The task is to find the strain along [0001] under uniaxial stress at which ZnS (wurtzite) has a volume per atom of 19.47 Å³, within 0.01 Å³. I use PBEsol in VASP for the calculations. I can only run the calculations at 0, +0.75, +1.5 and +2.25 %, so the answer must be picked from these settings.

Starting at 0 %, I obtain 19.25 Å³. The current result is too low. I use the fact that stretching a crystal usually gives it more volume to choose the side, and run +0.75 %. The result is 19.32 Å³. The linear estimate from the last two runs is about +2.36 %. I use +2.25 %, the nearest available setting, which gives 19.47 Å³. With 19.47 Å³ at +2.25 %, I have reached 19.47 Å³ within the tolerance, after three runs.

For reference, I collect every run from the steps above in the following table, in the order in which they were made.

```
strain (%)  volume per atom (Å³)
0                          19.25
0.75                       19.32
2.25                       19.47
```